## Crystals that contain nickel: selection by quasiparticle mass enhancement

Goal: among 11 crystals that contain nickel, find one with a quasiparticle mass enhancement of 1.45, within 0.02. Quasiparticle mass enhancement is calculated one candidate at a time with PBEsol+DMFT in w2dynamics 1.1.5 on the bands of Quantum ESPRESSO 7.5. These calculations start from structures relaxed with r2SCAN. The DMFT results are for the paramagnetic state at 600 K.

Maximum instantaneous d-shell moment of the candidates, from earlier calculations:

| candidate | structure | max. instantaneous moment of a d shell (μB) |
|---|---|---|
| Co2NiPt5 | I4/mmm | 1.9 |
| Ta2Ni | I4/mcm | 1.1 |
| VNi4Mo | Pmmn | 1.9 |
| ZrNi4Sn | F-43m | 1.0 |
| TaNi3 | I4/mmm | 1.0 |
| TaVNi4 | Pmmn | 1.9 |
| Ti3NiS6 | R-3 | 1.5 |
| Hf2Ni | I4/mcm | 1.0 |
| Ni2Si | antifluorite | 1.0 |
| TaNiSi4 | R-3m | 1.0 |
| NiSi | Pnma | 1.0 |

Among crystals that contain nickel, earlier results link a larger maximum instantaneous d-shell moment to a larger quasiparticle mass enhancement in most cases. The search uses this to pick the next candidate. The first crystal calculated is Ni2Si, with a quasiparticle mass enhancement of 1.25. Result too low. Next candidate Ta2Ni, maximum instantaneous d-shell moment 1.1 μB, larger than before. Result 1.05. Ta2Ni breaks the rule of thumb. Other factors besides maximum instantaneous d-shell moment matter here. Result too low. Next candidate Ti3NiS6, maximum instantaneous d-shell moment 1.5 μB, larger than before. Result 1.46. Target met. This crystal ends the search after three runs.